### AlCo (CsCl type): the share of Co replaced by Rh required for a specified volume per atom

Calculations with SevenNet-0 in SevenNet 0.13.0 were used to establish the share of Co replaced by Rh at which AlCo (CsCl type) attained a volume per atom of 13.0 Å³, with a tolerance of 0.1 Å³. The grid of settings comprised 0, 33.3, 66.7 and 100 % only.

The initial setting was 0 %, giving 11.6 Å³. Since the result from the extreme setting used first was too low, all remaining candidates lay on one side of it. The run with 33.3 % followed and yielded 12.4 Å³. According to a linear estimate based on the last two runs, the target lay at about 58 %. The next run was therefore made at 66.7 %, giving 13.0 Å³. The value was within the tolerance, and the search was complete after three runs.